This section determines the pressure at which the band gap of Ba2TiSnO6 (P4/mmm) reaches 3.119 eV, within 0.040 eV. The answer is obtained from PBE+U calculations in SIESTA 5.4.2. The calculations used structures previously relaxed with PBEsol. The available runs are restricted to the settings 0, 4, 8 and 16 GPa.

A first calculation at 0 GPa gives 2.317 eV. Because the initial run was made at the extreme setting and its value was too low, the search could continue in one direction only. At 4 GPa the value is 2.532 eV. Drawing a straight line through the two most recent results gives about 14.9 GPa for the target. The run at 16 GPa, the nearest available setting, gives 3.101 eV. The value is within the tolerance of the target, so the search stops here, after three runs in total.